Memo: thickness of a film with (11-20) faces needed to reach a target ionisation energy for RbSrCO3F (P-6m2)

The task is to locate the thickness of a film with (11-20) faces at which RbSrCO3F (P-6m2) reaches an ionisation energy of 5.561 eV, with a tolerance of 0.006 eV. Calculations were done with r2SCAN+D3(BJ) in the unnamed plane-wave code. Only the following settings can be checked: 5.3, 7.9, 10.5 and 13.2 Å.

Run 1 was made at 7.9 Å and gave 5.505 eV. A second point is needed to find the direction, as the value is too low. At 13.2 Å it is 5.565 eV. Since this is within tolerance, the search ends after two runs.